The aim of this search is to find the pressure at which the lattice parameter a of ZnAlAuO4 (R3m) reaches 3.28 Å, within 0.01 Å. Each setting is checked by a calculation with LDA in SIESTA 5.4.2. The available settings are 0, 4, 8 and 16 GPa, and runs at any other setting are not possible.

Starting at 0 GPa, the workflow obtains 3.30 Å.
It is known that pressure usually shortens the lattice parameters. With the value so far too high, the workflow continues on the side this indicates and calculates 8 GPa, which yields 3.26 Å.
A linear estimate based on the last two runs gives about 4.0 GPa, and the run at the nearest available setting, 4 GPa, results in 3.28 Å.
Since the result falls inside the tolerance, the search is complete after three runs.